## A crystal with a chosen degree of spin polarisation near the Fermi level among crystals of space group F-43m

Finding which of the 10 crystals of space group F-43m has a degree of spin polarisation near the Fermi level of 50.1 %, within 3.0 %, meant calculating the candidates one after the other, which I did with r2SCAN in VASP. The crystal structures themselves had been relaxed beforehand with PBEsol.

For every candidate the mean atomic mass was already available, as the table below shows.

```
candidate  mean atomic mass (u)
ErYInCd                  120.85
MnInFeCo                  71.13
TiCo4W                    77.91
LaGdAu4                  180.67
AlCu2Mo                   62.51
AlCo4W                    74.43
MnFeCoSn                  72.11
KLaHfRuO6                 55.36
Mn2CoGe                   60.36
FeCoNi2                   58.04
```

Among crystals of space group F-43m, a higher mean atomic mass has mostly gone with a lower degree of spin polarisation near the Fermi level in earlier results, which helped decide which candidate to try.

For AlCo4W, the first one I calculated, the result was 34.4 %. That is too low, so next I took a crystal with a lower mean atomic mass: KLaHfRuO6, whose mean atomic mass is 55.36 u. It gave 100.0 %. A linear estimate from the last two results gives a mean atomic mass of roughly 69.87 u, so I took MnInFeCo, the nearest of those left at 71.13 u, and got 61.4 %. To bring the value down, the next candidate needed a higher mean atomic mass, so I took MnFeCoSn (72.11 u), which gave 51.3 %. That makes this crystal the one being looked for, and the search stops here.